### What biaxial strain in the (100) plane gives In3CuAg2Sn2 (Pm) the mean nearest-neighbour distance we want?

The aim is to find the biaxial strain in the (100) plane that gives In3CuAg2Sn2 (Pm) a mean nearest-neighbour distance of 2.7947 Å, within 0.0006 Å. This is worked out with a series of calculations using r2SCAN in VASP. Runs are possible at -1.5, 0, +1.5 and +3 %, and at no other settings.

The search opens at +3 %, with a result of 2.7722 Å. The opening run sat at one end of the range of settings, and its value was too low. With only one direction left to explore, we move to 0 %, which produces 2.7945 Å. That is close enough, and the search ends.